At what thickness of a film with (100) faces does Li3AgBrCl3 (I4mm) attain a band gap of 2.68 eV, to within 0.03 eV? Calculations with PBE in GPAW 26.7.0 are used to answer this. Within this study, a crystal can be evaluated at 5.2, 7.8, 10.3 and 12.9 Å only.

The initial setting is 7.8 Å. This gives 2.75 eV.
This is above the target, and a single run does not show in which direction to move. A second run is therefore made at 12.9 Å, giving 2.57 eV.
Since the target falls between the values obtained at 7.8 Å and 12.9 Å, an intermediate setting, 10.3 Å, is chosen next. This yields 2.67 eV.
This value satisfies the tolerance, and the search therefore ends.